Which of these 15 crystals of space group Imm2 that contain phosphorus has a minimum optical phonon frequency of 85 cm⁻¹, within 4 cm⁻¹? We find out by running PET-OMAD-S in UPET on one candidate at a time. The mean atomic mass is known for each crystal, and we list it below:

| candidate | mean atomic mass (u) |
|---|---|
| AlGa2As2P | 58 |
| Ga5Bi3P2 | 104 |
| InB2PN2 | 33 |
| AlIn2SbP2 | 73 |
| Ga4InP5 | 55 |
| Al3SbAsP | 51 |
| Al3As2P | 44 |
| In3Sb2P | 103 |
| Al3AsP2 | 36 |
| In5P3N2 | 70 |
| AlGa2AsP2 | 51 |
| B3PN2 | 15 |
| AlIn2Sb2P | 89 |
| Al2GaP2N | 33 |
| In3AsP2 | 80 |

Among crystals of space group Imm2 that contain phosphorus, a higher mean atomic mass mostly goes with a lower minimum optical phonon frequency, judging by earlier results. That guides our choice here.

First up is Al3SbAsP. It comes out at 70 cm⁻¹. That is too low, so we pick a crystal with a lower mean atomic mass: Al3As2P, at 44 u, which gives 87 cm⁻¹. This crystal fits 85 cm⁻¹, and the search ends here after two runs.